Screening crystals of space group Pmn2_1 that contain sulfur for a given band gap

The aim is to find which of 10 crystals of space group Pmn2_1 that contain sulfur has a band gap of 0.716 eV, to within 0.060 eV. The band gap is calculated for one candidate at a time with PBE+D3(BJ) in VASP. Earlier calculations give the following values of mean nearest-neighbour distance for the candidates.

```
candidate  mean nearest-neighbour distance (Å)
WS2                                     2.4132
Mo2TeS3                                 2.4501
As2SeSI2                                2.5683
WMoSe3S                                 2.4887
WMoS4                                   2.4087
W2TeS3                                  2.4580
Mo2Se3S                                 2.4629
VReTeS3                                 2.4002
Sb2SeSI2                                2.7644
BiSbS2Br2                               2.7177
```

For crystals of space group Pmn2_1 that contain sulfur, previous results indicate that the band gap is mostly larger where the mean nearest-neighbour distance is larger, and the search makes use of this.

The search starts with WMoSe3S, which gives 0.779 eV.

This is too high, so a crystal with a smaller mean nearest-neighbour distance comes next: Mo2Se3S, whose mean nearest-neighbour distance is 2.4629 Å. It gives 0.708 eV.

The result is within tolerance of the target, which identifies this as the crystal sought.